The task is to find, among 8 crystals that contain sulfur, one with a band gap of 1.767 eV, give or take 0.070 eV. Each candidate is calculated in turn with BLYP in SIESTA. A separate method, LDA, was used to relax the structures first. Before any calculation, the mean atomic mass of every candidate is at hand:

```
candidate	mean atomic mass (u)
MgZnCd4Se3S3 (Pm)	72.7
IrWS (Pmn2_1)	136.0
IrAsS (Pmn2_1)	99.7
MgZnCd4Se5S (Pm)	80.5
IrPS (Pmn2_1)	85.1
MgZnCd4S6 (Pm)	61.0
MgZnCd4SeS5 (Pm)	64.9
IrBiS (Pmn2_1)	144.4
```

Among crystals that contain sulfur, a higher mean atomic mass usually goes with a smaller band gap. The search uses this as a guide.

1. The first candidate is MgZnCd4Se3S3. Its band gap comes out at 1.349 eV.
2. The result falls short. We turn to a crystal with a lower mean atomic mass: MgZnCd4S6, at 61.0 u. Its result is 1.754 eV.

That result is close enough to the target of 1.767 eV. The search ends with this crystal.